# Crystals with the half-Heusler structure: selection of a candidate by Fermi velocity

This search examines 8 crystals with the half-Heusler structure for a Fermi velocity of 13.2 ×10⁵ m/s, with a tolerance of 0.1 ×10⁵ m/s. Each candidate is calculated individually with HSE06, using the unnamed code.

Values of the mean nearest-neighbour distance from earlier calculations are listed below for all candidates.

```
candidate,mean nearest-neighbour distance (Å)
InNiSn,2.6672
InCuSn,2.7683
InAuSn,2.8780
PtRhSi,2.4241
PdPtSi,2.4572
LiInSn,2.8081
PtSiGe,2.5445
CoPtSi,2.3570
```

For crystals with the half-Heusler structure, earlier results indicate that the Fermi velocity is mostly higher where the mean nearest-neighbour distance is larger. This trend is used to choose the next candidate.

1. The search begins with PtSiGe, which gives 11.0 ×10⁵ m/s.
2. Since the result is too low, the search moves to a larger mean nearest-neighbour distance. The candidate InCuSn, whose mean nearest-neighbour distance is 2.7683 Å, gives 13.2 ×10⁵ m/s.

The search among the crystals is therefore complete, with this crystal meeting the target of 13.2 ×10⁵ m/s.